At which share of Te replaced by I does the lattice parameter c of PdTe2 (CdI2 type) reach 5.27 Å, within 0.01 Å? Calculations with PET-OMat-S in UPET 0.3.1 answer this. Only the values 0, 5.56, 8.33 and 16.67 % can be sampled in the calculations.

We start at 5.56 %. The result is 5.23 Å. This is too low. One run does not show which way to go, so a second run is made at 16.67 %. It gives 5.33 Å. From a straight line through the last two points, the target lies at about 10.0 %. The run at 8.33 % gives 5.27 Å. This meets the target of 5.27 Å within the tolerance. The search ends.

The runs are collected in the table that follows, in the order they were carried out.

```
share replaced (%)  c (Å)
5.56                 5.23
16.67                5.33
8.33                 5.27
```